Screening of crystals that contain hafnium for volume per atom

Which of 13 crystals that contain hafnium has a volume per atom of 16.79 Å³, within 0.20 Å³? To answer this, the volume per atom is calculated for one candidate at a time with LAK in VASP 6.6.1.

Listed below is the mean atomic mass of each candidate, known before the search.

```
candidate           mean atomic mass (u)
ZrHfC2 (P4/mmm)                    73.43
KHf2BiO6 (I-42m)                   70.11
Hf3Fe6Sn2C (P-3m1)                 93.33
ZrHfPb2O6 (Pmm2)                   78.01
ZrHfO4 (P-4m2)                     55.62
ZrHf2SiO8 (I-4m2)                  50.36
SrHf2PbO6 (P-6m2)                  74.78
Hf5Al2C3 (R-3m)                    98.24
HfTiPb2O6 (P4mm)                   73.68
HfPd3 (Cu3Au type)                124.44
HfPbSO2 (P4/mmm)                   89.95
HfSnS4 (Imma)                      70.91
Hf3WO8 (C222)                      70.61
```

Guided by earlier results for crystals that contain hafnium, in which a higher mean atomic mass mostly came with a larger volume per atom, the search picks its candidates accordingly.

As a starting point, ZrHfPb2O6 is calculated, giving a volume per atom of 14.76 Å³.

This is too low, so a crystal with a higher mean atomic mass comes next: Hf3Fe6Sn2C, whose mean atomic mass is 93.33 u. It gives 14.04 Å³.

With Hf3Fe6Sn2C, the value moves away from the target despite the rule of thumb, so the mean atomic mass cannot be all that counts. The search proceeds. A higher mean atomic mass is needed after this low result, and Hf5Al2C3, at 98.24 u, is calculated next, giving 15.99 Å³.

Because the last result is too low, HfPd3 is chosen next for its higher mean atomic mass, 124.44 u. It yields 16.70 Å³.

Since its value falls within the tolerance, this crystal is the one sought.